The task is to find a crystal with an electron affinity of 3.474 eV, within 0.040 eV, among 12 films that contain gallium. The electron affinity of each candidate is computed separately with HSE06 in VASP 6.6.1. Structural relaxation was carried out separately, with r2SCAN, prior to these calculations. The table lists the band gap of every candidate, taken from earlier calculations.

| candidate | crystal structure | film | band gap (eV) |
|---|---|---|---|
| GaHgSbTe(11-20) | R3m | 6.6 Å | 0.91 |
| Ga2BAs3(11-20) | P3m1 | 3.9 Å | 2.40 |
| GaN(110) | rock salt | 10.5 Å | 0.83 |
| GaInP2(11-20) | P3m1 | 6.0 Å | 1.79 |
| Al4GaSb2As3(11-20) | R3m | 4.2 Å | 2.38 |
| AlGa2Sb2As(11-20) | P3m1 | 6.4 Å | 0.75 |
| Al2GaInSb4(010) | Cm | 8.8 Å | 1.34 |
| Ga2In3Sb2As3(11-20) | R3m | 8.6 Å | 1.42 |
| Al2Ga3Sb5(100) | Imm2 | 6.5 Å | 0.61 |
| Al3GaO6(11-20) | R-3 | 4.9 Å | 5.15 |
| AlGa3InP5(11-20) | R3m | 5.9 Å | 1.19 |
| GaCuSe2(110) | I-42d | 5.9 Å | 1.58 |

Among films that contain gallium, a larger band gap mostly goes with a smaller electron affinity, according to earlier results. The search uses this rule. The first candidate is AlGa2Sb2As(11-20). Its electron affinity comes out as 4.543 eV. This result is too high. A crystal with a larger band gap is tried next. That is Ga2BAs3(11-20), with a band gap of 2.40 eV. It gives 3.488 eV. Since this agrees with the target 3.474 eV, the crystal sought has been found.